**Finding a crystal with a wanted longitudinal speed of sound among crystals with the cubic perovskite structure that contain oxygen**

Which of 11 crystals with the cubic perovskite structure that contain oxygen has a longitudinal speed of sound of 7.660 km/s, within 0.070 km/s? We calculate the longitudinal speed of sound for one candidate at a time with LDA in SIESTA. The volume per atom of every candidate is known from earlier calculations. The table lists them.

| candidate | volume per atom (Å³) |
|---|---|
| TaAgO3 | 12.0 |
| SrSnO3 | 13.2 |
| NbPbO3 | 13.0 |
| BaNbO3 | 13.3 |
| BaMoO3 | 12.7 |
| NaTaO3 | 12.0 |
| SrGeO3 | 10.9 |
| CsSbO3 | 14.1 |
| BaWO3 | 12.8 |
| BaTiO3 | 12.3 |
| SrHfO3 | 13.4 |

Earlier results for crystals with the cubic perovskite structure that contain oxygen link the two properties: a larger volume per atom usually means a lower longitudinal speed of sound. We use this to choose.

1. We start with TaAgO3, which gives 6.394 km/s.
2. That is too low. So we take a crystal with a smaller volume per atom: SrGeO3, at 10.9 Å³. It gives 7.701 km/s.

The target was 7.660 km/s, and this crystal meets it. We stop after two runs.